## Biaxial strain in the (0001) plane as a means to set the band gap of GaInP2 (R3m)

At which biaxial strain in the (0001) plane does the band gap of GaInP2 (R3m) come to 0.594 eV, within 0.010 eV? This is answered with vdW-DF-cx in SIESTA 5.4.2. Before these calculations, the structures were relaxed with PBE. Runs are available only at -2, -1, 0, +1 and +2 %.

At −1 %, the first run gives 0.697 eV. The result is too high, but one run cannot show which way to move. A second run at 0 % gives 0.648 eV. A linear estimate from the last two runs puts the target near +1.1 %. The closest available setting is +1 %, which gives 0.589 eV. This is within the tolerance. The search ends here.